### Setting biaxial strain in the (0001) plane so that HfNb2VC4 (R3m) has the wanted strain normal to the plane

MACE-MPA-0 calculations in MACE 0.3.16 are used to find the biaxial strain in the (0001) plane at which HfNb2VC4 (R3m) has a strain normal to the plane of −0.7 %, to within 0.1 %. Only the settings -1, -0.5, +0.5 and +1 % are open for runs.

First run at +0.5 %: −0.4 %. So far the result is too high. Because a crystal that is stretched in a plane usually gets thinner across it, the search moves to +1 %. The result there is −0.8 %. This meets the target within the tolerance, and no further runs are needed.